This workflow searches 13 crystals of space group I-42d for a band gap of 4.52 eV, accepting results within 0.10 eV. Each candidate is calculated in turn with LDA in SIESTA. Structural relaxation was carried out separately, using PBEsol, before the properties were calculated.

Below, the candidates are listed together with their mean atomic mass, which is known beforehand.

```
candidate  mean atomic mass (u)
KInS2                        55
TaSiC2                       58
NaPN2                        20
InCuSe2                      84
CsInS2                       78
AlCuSe2                      62
WSiC2                        59
ZnGeP2                       50
TlCuSe2                     106
LiGaS2                       35
ZnSnP2                       62
RbInS2                       66
Zn2SiO4                      32
```

For crystals of space group I-42d, earlier calculations indicate that a smaller band gap mostly accompanies a higher mean atomic mass. The candidates are ranked accordingly.

The search starts with Zn2SiO4. Its band gap comes out at 2.88 eV. The last result is short of the target, so the search moves to NaPN2, which has a lower mean atomic mass (20 u). It returns 4.50 eV. This is the crystal the search was looking for, so it ends here.